## Biaxial strain in the (110) plane as a control parameter for the band gap of K3Ta2NbO9 (P4/mmm)

The biaxial strain in the (110) plane at which the band gap of K3Ta2NbO9 (P4/mmm) reaches 3.41 eV, within 0.01 eV, was determined from HSE06@PBE calculations performed with GPAW. The structures used here were obtained from a preceding relaxation with PBEsol. The search is limited to the values -1, 0, +1 and +2 %, at which calculations can be performed.

At 0 %, a value of 3.49 eV was obtained. The value was too high. To establish the direction of the change, a further run was carried out at −1 %, which gave 3.50 eV. A step in the opposite direction, to +1 %, was taken because the previous one had increased the deviation. This gave 3.45 eV. A straight line through the last two runs reaches the target at about +2.6 %. The nearest available setting, +2 %, gave 3.41 eV. The target of 3.41 eV is thus met within the tolerance, and the search was concluded after four runs.

The table below gives all of the preceding runs, arranged in the order of their execution.

| strain (%) | band gap (eV) |
|---|---|
| 0 | 3.49 |
| −1 | 3.50 |
| 1 | 3.45 |
| 2 | 3.41 |